For AlGa2As3 (Imm2), the biaxial strain in the (001) plane is varied until the volume per atom is 22.633 Å³ within 0.040 Å³. Each run is an r2SCAN calculation in the unnamed code. Runs are possible only at -1.5, -0.75, 0, +0.75 and +1.5 %.

At −1.5 % the result is 22.415 Å³. Next run: 0 %, chosen because the value is too low and stretching a crystal usually gives it more volume. It gives 22.802 Å³. The last two runs give a linear estimate of about −0.66 %. Nearest available: −0.75 %, with 22.610 Å³. Target reached within the tolerance after three runs, so no further runs are needed.